Candidates are calculated one after another until one has a Fermi velocity of 4.918 ×10⁵ m/s, within 0.300 ×10⁵ m/s. The pool holds 11 crystals of space group P3m1. The method is PBEsol in FLEUR MaX-R8.1. These calculations start from structures relaxed with PBE.

For each candidate, the mean atomic mass is known in advance:

<table>
<tr><th>candidate</th><th>mean atomic mass (u)</th></tr>
<tr><td>NiAuSnBi</td><td>145.8</td></tr>
<tr><td>In2CuSn</td><td>103.0</td></tr>
<tr><td>AlCoPt</td><td>93.7</td></tr>
<tr><td>PdPtSbAs</td><td>124.5</td></tr>
<tr><td>NbVC</td><td>52.0</td></tr>
<tr><td>CuPd2Sn</td><td>98.8</td></tr>
<tr><td>AlNiPt</td><td>93.6</td></tr>
<tr><td>EuSnN2</td><td>74.7</td></tr>
<tr><td>CuAg2Sn</td><td>99.5</td></tr>
<tr><td>NaPdPtSb</td><td>111.6</td></tr>
<tr><td>NiPtRu2</td><td>114.0</td></tr>
</table>

This search draws on earlier results for crystals of space group P3m1. In those, the Fermi velocity was mostly higher when the mean atomic mass was higher. The next candidate is chosen accordingly. For AlCoPt, the first candidate, the Fermi velocity is 2.824 ×10⁵ m/s. The value is too low. The search moves to a higher mean atomic mass. For NaPdPtSb, with 111.6 u, the result is 5.043 ×10⁵ m/s. This crystal meets the target of 4.918 ×10⁵ m/s. The search ends here.